### Biaxial strain in the (001) plane and the density of VRu (CsCl type): locating a target value

Exercise: at which biaxial strain in the (001) plane does the density of VRu (CsCl type) reach 9.928 g/cm³, within 0.006 g/cm³? We answer this with calculations using LDA in GPAW. Only the following settings can be computed: -2, -1, 0, +1 and +2 %.

The first setting is 0 %. The value there is 9.856 g/cm³.

We have a value that is too low. It is known that stretching a crystal usually lowers its density. This points to −2 % as the next setting. That run gives 9.932 g/cm³.

The result lies within the tolerance. We are done after two runs.

For exactly 9.928 g/cm³, interpolation between the runs gives about −1.89 %.